Finding the pressure that gives W3MoO12 (P4/mmm) a target density

The question is at which pressure the density of W3MoO12 (P4/mmm) reaches 6.254 g/cm³, within 0.020 g/cm³. I answered it with PET-OMat-S calculations in UPET 0.3.1. For this one, runs can be done at 0, 3, 6 and 9 GPa and nowhere in between.

Starting at 0 GPa, the run gives 6.118 g/cm³. At this point the result is too low. The physics helps here: pressure raises the density. So 3 GPa is the sensible next step, and it returns 6.203 g/cm³. A linear estimate from the last two runs says about 4.8 GPa. So the next run is at 6 GPa, the nearest available, giving 6.284 g/cm³. So the search finishes without a setting that works. The target 6.254 g/cm³ lies between the values for the adjacent settings 3 GPa and 6 GPa, and neither is within tolerance. 6 GPa is the nearer of the two at 6.284 g/cm³. Drawing a straight line between them gives an estimate of about 4.9 GPa.